**Strain along [001] under uniaxial stress as a route to a target volume per atom in Li2O (antifluorite)**

At what strain along [001] under uniaxial stress does the volume per atom of Li2O (antifluorite) reach 8.055 Å³ within 0.020 Å³? Runs with PET-OMAD-S in UPET settle this. Calculations are available only at 0, +1.5, +3 and +4.5 %, so the answer must be chosen from these settings.

A first calculation at 0 % yields 8.001 Å³. Because stretching a crystal usually gives it more volume, a value that is too low calls for a move to +1.5 %. That setting gives 8.105 Å³. Between the neighbouring settings 0 % and +1.5 % the result crosses 8.055 Å³, but no available setting lands within the tolerance. The closest is +1.5 %, at 8.105 Å³. A linear estimate puts the crossing at about +0.8 %.